Locating a prescribed formation energy within crystals that contain gallium

This section searches 11 crystals that contain gallium for a formation energy of -0.38 eV/atom, with a tolerance of 0.09 eV/atom. The calculations use SevenNet-0 in SevenNet and proceed candidate by candidate.

Previous calculations supply the volume per atom for all candidates. They are listed below.

```json
[
  {"candidate": "AlGaAsP", "structure": "Cm", "volume per atom (Å³)": 22.222},
  {"candidate": "GaIn2Sb3", "structure": "Cc", "volume per atom (Å³)": 34.332},
  {"candidate": "Al3GaIn4N8", "structure": "Pm", "volume per atom (Å³)": 13.363},
  {"candidate": "GaInSbP", "structure": "P3m1", "volume per atom (Å³)": 28.104},
  {"candidate": "GaIn3O6", "structure": "R3", "volume per atom (Å³)": 12.415},
  {"candidate": "YAl2GaO6", "structure": "Pm", "volume per atom (Å³)": 11.716},
  {"candidate": "ScZnGaO4", "structure": "R3m", "volume per atom (Å³)": 11.683},
  {"candidate": "Li3AlGa2S5O", "structure": "Cm", "volume per atom (Å³)": 15.870},
  {"candidate": "GaInAg2Se4", "structure": "P222_1", "volume per atom (Å³)": 27.429},
  {"candidate": "AlGaInAs3", "structure": "P3m1", "volume per atom (Å³)": 25.572},
  {"candidate": "Al7GaN8", "structure": "Pmm2", "volume per atom (Å³)": 10.776}
]
```

The choice is guided by a trend seen in earlier results for crystals that contain gallium. In these, the formation energy is mostly higher where the volume per atom is larger.

The search starts with GaIn2Sb3. The result is -0.12 eV/atom. The value lies above the target. A smaller volume per atom is called for, and GaInSbP, at 28.104 Å³, gives -0.13 eV/atom. Too high a result points to a crystal with a smaller volume per atom. The choice is AlGaInAs3, with 25.572 Å³. It yields -0.34 eV/atom. This value is close enough to the target of -0.38 eV/atom. The search among the crystals ends here.